Problem: at which share of O replaced by As does the lattice parameter b of Ta2O5 (Pmmn) reach 13.696 Å, within 0.070 Å? I answer this with r2SCAN calculations in the unnamed code. I can only carry out calculations at 0, 2.5, 5 and 10 % and at no other setting.

At 2.5 % I obtain 13.275 Å. This is too low, and one run does not tell me which way to go, so I try 0 %. It gives 13.006 Å. I draw a straight line through the last two results. It meets the target near 6.4 %, so I run at 5 %, the closest setting, and get 13.669 Å. This satisfies the tolerance, so no further run is needed.